# Search over biaxial strain in the (0001) plane for a target density of CrSi2 (P6_422)

Runs with r2SCAN in VASP were carried out on CrSi2 (P6_422) to find the biaxial strain in the (0001) plane that gives a density of 5.34 g/cm³, within 0.01 g/cm³. Only the settings -2.25, -1.5, -0.75 and 0 % are available for the runs.

A first run was made at 0 %, giving 5.17 g/cm³. The value obtained so far is too low. Since stretching a crystal usually lowers its density, the next run is made with −0.75 %, which gives 5.23 g/cm³. Drawing a straight line through the last two results gives about −2.12 % for the target. At −2.25 %, the nearest setting available, 5.34 g/cm³ was found. The tolerance is met, so the search is ended here.